Ge2As2Te5 (P-3m1): adjusting biaxial strain in the (0001) plane to reach a given minimum direct gap

At what biaxial strain in the (0001) plane does Ge2As2Te5 (P-3m1) have a minimum direct gap of 0.332 eV, to within 0.004 eV? I find out with calculations in FLEUR, using LDA. Before these calculations I relaxed the crystal structures with a different method, rVV10. I can only run calculations at the following settings: -1.2, 0, +1.2 and +2.4 %.

The first run, at 0 %, gives 0.397 eV. The value is above the target. A single run does not tell me the direction, so I try +1.2 % next and get 0.364 eV. Drawing a straight line through the two latest results, I expect the target at roughly +2.4 %. The nearest setting I can use is +2.4 %. It gives 0.332 eV. This result lies close enough to 0.332 eV, and the search ends after three runs.

For reference, here are all the runs described so far, in the order they were made.

| strain (%) | minimum direct gap (eV) |
|---|---|
| 0 | 0.397 |
| 1.2 | 0.364 |
| 2.4 | 0.332 |